The question is which of 10 crystals of space group C2/m has a maximum zone-centre phonon frequency without LO shift of 594.42 cm⁻¹ to within 10.00 cm⁻¹. The maximum zone-centre phonon frequency without LO shift is obtained candidate by candidate from CHGNet 0.3.0 calculations in the chgnet package.

The following table gives the bulk modulus of every candidate, as found in earlier calculations.

```
candidate  bulk modulus (GPa)
Na2FeCoF6                  41
Na2CoSnO4                  74
HfTi2NbO8                 176
Ti2NbVO8                  185
HfV3O8                    215
Ti2TaNbO8                 176
Mn4ZnO8                    69
Li2TiCoO4                  86
Na2MnFeF6                  44
ZrTi2NbO8                 169
```

To decide which candidate to try, we rely on earlier results for crystals of space group C2/m, in which those with a higher bulk modulus mostly also have a higher maximum zone-centre phonon frequency without LO shift.

Li2TiCoO4 is calculated first, and its maximum zone-centre phonon frequency without LO shift is 517.99 cm⁻¹.

That is too low, so the next candidate should have a higher bulk modulus: ZrTi2NbO8, with 169 GPa, which gives 591.93 cm⁻¹.

The search is thus finished after two runs, since this crystal is the one we set out to find.